## Screening crystals that contain hafnium by Debye temperature

The search covers 14 crystals that contain hafnium, looking for a Debye temperature of 668 K give or take 20 K. Each candidate is calculated in turn, with PBEsol in the unnamed code.

Below are the candidates and their already known mean atomic mass.

\begin{tabular}{lrr}
\hline
candidate & structure & mean atomic mass (u) \\
\hline
SrHfO3 & cubic perovskite & 62.8 \\
HfV3CN3 & P4mm & 48.2 \\
HfWCN & P3m1 & 97.1 \\
HfCdN2 & I4\_1/amd & 79.7 \\
HfTiMo2N4 & P2/m & 59.3 \\
ScHfN2 & R-3m & 62.9 \\
HfTi2MoN4 & Pmm2 & 53.3 \\
ScHfAl & P4/nmm & 83.5 \\
Y4HfN5 & I4/m & 60.4 \\
HfTaC2 & P-3m1 & 95.9 \\
ZrHfNbN3 & P3m1 & 67.4 \\
HfZn3Ga3 & R-3m & 83.4 \\
HfZnCu2S4 & I-42m & 62.4 \\
HfVMo2 & P2/m & 105.3 \\
\hline
\end{tabular}

For crystals that contain hafnium, earlier results link a higher mean atomic mass with a lower Debye temperature in most cases. That trend steers the choice of candidate.

1. HfZn3Ga3 is calculated first and gives 323 K.
2. Since the value is too low, HfV3CN3 is chosen for its lower mean atomic mass of 48.2 u. Its result is 692 K.
3. A straight line through the last two results puts the target at a mean atomic mass of about 50.5 u. Of those left, HfTi2MoN4 comes nearest (53.3 u) and gives 660 K.

This is the crystal that was looked for, so the search ends here.